Choosing the biaxial strain in the (001) plane for a set density in Be2C (antifluorite)

Wanted is the biaxial strain in the (001) plane at which the density of Be2C (antifluorite) comes to 2.450 g/cm³, give or take 0.008 g/cm³. The answer comes from calculations with PBEsol in ABINIT. Runs are possible only at -1.6, -0.8, 0, +0.8 and +1.6 %.

The first run is at 0 % and gives 2.493 g/cm³. So far the value is too high. It is known that stretching a crystal usually lowers its density. This points to +0.8 % as the next setting. The result is 2.454 g/cm³. This lies within the tolerance. The search ends after two runs.